Finding the right share of Nb replaced by Hf for a chosen density in Nb2C (CdI2 type)

The question here is which share of Nb replaced by Hf brings the density of Nb2C (CdI2 type) to 7.56 g/cm³, within 0.20 g/cm³. We answer it with PET-OMat-S calculations in UPET 0.3.1. The possible settings are 0, 33.3, 50, 83.3 and 100 %. Runs at other values are not an option.

A first calculation at 83.3 % yields 11.67 g/cm³. The value is above the target, and it is not yet clear which way the setting should change. At 33.3 % the result is 9.44 g/cm³.

This is closer, but not there yet. The next run goes further, to 0 %, and gives 7.65 g/cm³. That is within the tolerance, so the search ends here after three runs.